# Locating a crystal with a chosen defect formation energy among magnesium vacancies

We look for a crystal among 10 magnesium vacancies whose defect formation energy is 2.878 eV, to within 0.200 eV. Each candidate is calculated separately with PET-OMat-S, using UPET 0.3.1. We begin from values obtained in earlier calculations. The outward shift of the neighbours of each candidate is shown below.

```
candidate  crystal structure                                                                               defect  mean outward shift of neighbours (Å)
MgRh2O4               spinel                                                         Mg vacancy, cell of 27 atoms                                  0.14
Y2Mg                     R32                                                         Mg vacancy, cell of 23 atoms                                  0.02
MgSiN2                 I-42d                                                         Mg vacancy, cell of 31 atoms                                  0.14
MgS                   P6_3mc                                           Mg vacancy (site 1 of 2), cell of 31 atoms                                  0.11
MgSe               rock salt                                                         Mg vacancy, cell of 53 atoms                                  0.06
Mg3Te2Se               I-4m2                                          Mg vacancy (next to 4 Te), cell of 29 atoms                                 −0.24
CaMg4Hf                P-6m2                                           Mg vacancy (site 2 of 3), cell of 35 atoms                                 −0.12
MgCd2AsP                P3m1                                                         Mg vacancy, cell of 29 atoms                                  0.10
Mg3Sb2                  C2/m  Mg vacancy (6-fold site), −2% biaxial strain in the (10-10) plane, cell of 29 atoms                                  0.03
Mg2ZnCdO4               P3m1                                           Mg vacancy (site 2 of 2), cell of 31 atoms                                  0.18
```

For magnesium vacancies, earlier results indicate that the defect formation energy is mostly higher when the outward shift of the neighbours is larger. The next candidate is chosen with this in mind.

The first candidate is the Mg vacancy in MgSiN2. Its defect formation energy comes out as 5.535 eV.

Since we are above the target, we move to a smaller outward shift of the neighbours. The Mg vacancy in Y2Mg, at 0.02 Å, gives 1.458 eV.

Linear estimate from the last two points: an outward shift of the neighbours of about 0.06 Å. The closest remaining candidate is the Mg vacancy in MgSe, at 0.06 Å, and it yields 0.535 eV.

Contrary to the rule of thumb, the Mg vacancy in MgSe took us further from the target. The outward shift of the neighbours evidently does not decide everything, and the search goes on. We are below the target and go to a larger outward shift of the neighbours: the calculation for the Mg vacancy in MgS, with an outward shift of the neighbours of 0.11 Å, yields 2.781 eV.

This value matches the target of 2.878 eV, so the crystal is the one sought, and we stop here.